**Selecting from crystals of space group R3m by maximum zone-centre phonon frequency without LO shift**

Using rev-vdW-DF2 in VASP, we calculate the maximum zone-centre phonon frequency without LO shift of one candidate after another from 10 crystals of space group R3m until one comes within 20 cm⁻¹ of 221 cm⁻¹. Each candidate's volume per atom, known from earlier work of this kind, is given in the table that follows.

| candidate | volume per atom (Å³) |
|---|---|
| GeSnTeS | 26.32 |
| BiSbTe3 | 33.71 |
| BiSbSe3 | 28.00 |
| InSe | 29.87 |
| NaPO3 | 14.49 |
| ZnSnO3 | 12.09 |
| AlGaO3 | 10.34 |
| MgPbS2 | 28.15 |
| Ga2TeSe | 27.83 |
| Al2SeS | 23.37 |

Within crystals of space group R3m, earlier calculations suggest that a larger volume per atom usually comes with a lower maximum zone-centre phonon frequency without LO shift. That tendency guides which candidate is tried next.

For the first candidate, ZnSnO3, the maximum zone-centre phonon frequency without LO shift comes out at 559 cm⁻¹.

The result is above the target. We therefore move to a larger volume per atom and take Al2SeS (23.37 Å³), which gives 467 cm⁻¹.

Since the value exceeds the target, the next candidate should have a larger volume per atom. This is InSe, at 29.87 Å³, which yields 217 cm⁻¹.

The result fits the target, so this is the crystal in question. In all, three runs were made.